To identify the pressure giving a mean nearest-neighbour distance of 2.3625 Å (tolerance 0.0010 Å) for AlGa3As2P2 (Cm), we performed PBEsol calculations in VASP 6.6.1 at several settings. Runs are available at 0, 1, 2 and 3 GPa and at no other settings.

The initial setting of 3 GPa results in 2.3540 Å. The value obtained so far is too low. Since pressure usually brings the atoms closer together, the next run was made at 1 GPa, which gives 2.3719 Å.

A straight line through the last two runs reaches the target at about 2.1 GPa. The nearest available setting is 2 GPa, which gives 2.3627 Å. With the target of 2.3625 Å now matched within the tolerance, the search ends after three runs.